Which share of In replaced by Ga gives InAs (zinc blende) the wanted volume per atom

The aim is to find the share of In replaced by Ga at which InAs (zinc blende) has a volume per atom of 25.020 Å³, to within 0.300 Å³. Calculations use PET-MAD-S 1.6+D3(BJ) in UPET 0.3.1. The available runs cover 0, 25, 50, 75 and 100 % and no other settings.

The first run, at 75 %, gives 23.812 Å³. The first value is too low, and one point gives no direction. The run at 25 % returns 26.540 Å³.

A straight line through the last two runs reaches the target at about 53 %. The nearest available setting is 50 %, which gives 25.164 Å³. With this, the target is met and the search is complete.